**Screening crystals of space group P-3m1 that contain nitrogen for a prescribed band gap**

The aim is to find, among 11 crystals of space group P-3m1 that contain nitrogen, a crystal whose band gap is 2.1 eV within 0.1 eV. Each candidate is calculated in turn with WC in GPAW 26.7.0. All crystal structures had previously been relaxed using PBEsol.

Below, each candidate is listed with its known mean atomic mass.

| candidate | mean atomic mass (u) |
|---|---|
| ZnBe2N2 | 22.28 |
| ScAlN2 | 24.99 |
| TaNbN2 | 75.47 |
| NbMoN2 | 54.22 |
| CaMg2N2 | 23.34 |
| ScInN2 | 46.95 |
| Be2CdN2 | 31.69 |
| MgBe2N2 | 14.07 |
| Hf2TiN3 | 74.48 |
| ScGaN2 | 35.67 |
| Hf2NbN3 | 81.98 |

We rely on a trend found in earlier results for crystals of space group P-3m1 that contain nitrogen. A higher mean atomic mass there mostly comes with a smaller band gap. This trend informs which candidate to try.

Starting with ScAlN2, the result is 0.2 eV.

The result is below the target. A lower mean atomic mass is chosen next: MgBe2N2, with 14.07 u, which gives 4.1 eV.

From a straight line through the last two results, the target lies at a mean atomic mass of about 19.67 u. The next candidate is ZnBe2N2, with 22.28 u. Its result is 3.2 eV.

Too high a result calls for a higher mean atomic mass. The candidate CaMg2N2, at 23.34 u, gives 2.1 eV.

The result agrees with the target of 2.1 eV within the tolerance. This crystal is the one looked for.